## Adjusting strain along [001] under uniaxial stress to reach a target transverse strain in Zr3Hf3N4 (Cm)

Target for this search: a transverse strain of 0.54 % for Zr3Hf3N4 (Cm), within 0.05 %, set by choosing the strain along [001] under uniaxial stress. The runs are done with PBEsol in VASP. At present, the calculations can be carried out at -2, -1, +1 and +2 % only.

At +1 %, the first result is -0.26 %. So far the result is too low. It is known that a crystal that is stretched in one direction usually shrinks across it. Following this, the search moves to -2 % and obtains 0.54 %. With this result inside the tolerance, no further runs are needed.